We wish to know the share of Pt replaced by Cu at which the Debye temperature of Pt (fcc) comes to 181.0 K, give or take 8.0 K. Calculations with PET-OMAD-S, carried out in UPET 0.3.1, will settle the question. It should be borne in mind that the computations are limited to 0, 25, 50, 75 and 100 %.

The opening run is made at 50 %, and it returns 278.1 K. The value is above the target. One run alone does not show the direction to move in, so we try 0 % next and obtain 185.9 K. This meets the target of 181.0 K within the tolerance, and the search ends after two runs.